Setting the mean nearest-neighbour distance of GaInCu2O4 (Pnnm) by biaxial strain in the (100) plane

I ran BLYP in SIESTA to find the biaxial strain in the (100) plane at which GaInCu2O4 (Pnnm) reaches a mean nearest-neighbour distance of 1.9716 Å. The tolerance was 0.0020 Å. The runs are limited to -1, 0, +1 and +2 %.

At 0 %, the first result is 1.9494 Å.

The current value is too low. The relevant fact here is that stretching a crystal usually moves its atoms apart. Following it, the next setting is +1 %. That run gives 1.9616 Å.

A straight line through the last two runs reaches the target at about +1.8 %. The nearest available setting is +2 %, which gives 1.9719 Å.

That is within the tolerance, so the search stops here.